For TiTa5C6 (C2/m), we seek the biaxial strain in the (001) plane that brings the density to 13.2 g/cm³, allowing a deviation of 0.1 g/cm³. The values come from VASP 6.6.1 calculations with r2SCAN. Calculations are available at -3, -1.5, 0, +1.5 and +3 % and at no other settings.

A first calculation is made at 0 % and returns 12.9 g/cm³.

The value so far is too low. Since stretching a crystal usually lowers its density, the next setting is -1.5 %, which gives 13.2 g/cm³. The target of 13.2 g/cm³ is thereby met within the tolerance, after two runs in all.